At which biaxial strain in its plane does the band gap of CaSn3O4 (single layer) come to 1.906 eV, within 0.010 eV? We answer this with PBE calculations in GPAW. Calculations are available only at 0, +1, +2 and +3 %.

We begin at +3 %, which gives 1.988 eV. The first run sat at the edge of the available settings and exceeded the target. The search therefore moved inward to +2 %, where the result was 1.935 eV.

The linear estimate from the last two runs places the target near +1.5 %. We run at +1 %, the closest available setting, and obtain 1.885 eV. The search ends unsuccessfully: +1 % and +2 % are neighbours whose results enclose 1.906 eV, yet both miss the tolerance. Interpolating linearly gives about +1.4 %. Of the two, +1 % is closer, at 1.885 eV.